So, for Ti5Se4 (I4/m): which share of Se replaced by S brings its volume per atom to 17.49 Å³, to within 0.10 Å³? We'll work it out with r2SCAN, using VASP 6.6.1. We can only run it at 0, 25, 50, 75 and 100 %, so those are the settings to pick from.

First try: 75 %, which gives 16.87 Å³. We're under the target. To see which way things go, we try 50 %, and that gives 17.28 Å³.

Right direction, not enough. Next we try 25 %, further along, and get 17.77 Å³. So the search ends without a match. The settings 25 % and 50 % sit next to each other and bracket 17.49 Å³, yet both miss the tolerance. The best we have is 50 % with 17.28 Å³, and interpolating linearly puts the target at roughly 39 %.